Finding the strain along [0001] under uniaxial stress that gives Co2Ir (CdI2 type) a chosen uniaxial stress

At which strain along [0001] under uniaxial stress does the uniaxial stress of Co2Ir (CdI2 type) reach -12.8 GPa, within 1.0 GPa? We answer this with LDA calculations in SIESTA 5.4.2. We can run the calculation only at -2.4, -1.2, +1.2 and +2.4 %.

A first calculation at +2.4 % returns 10.5 GPa. The value so far is too high. Since more stretching needs more tensile stress, the next run moves to -1.2 %, which gives -6.3 GPa. The last two runs, joined by a straight line, point to roughly -2.6 %. We choose -2.4 %, the nearest available setting, and find -12.7 GPa. This meets the target -12.8 GPa within the tolerance and ends the search after three runs.